This search varies the biaxial strain in the (0001) plane for Sn2Se3S (P3m1). The target volume per atom is 24.41 Å³, within 0.03 Å³. Each run is a calculation with PBE+D3(BJ) in VASP. The choice of setting is limited to -2.25, -1.5, -0.75 and 0 %.

The first run, at -2.25 %, gives 24.21 Å³. The value is too low. We know that stretching a crystal usually gives it more volume. So we move to -1.5 %. The result is 24.41 Å³. This is close enough. The search stops.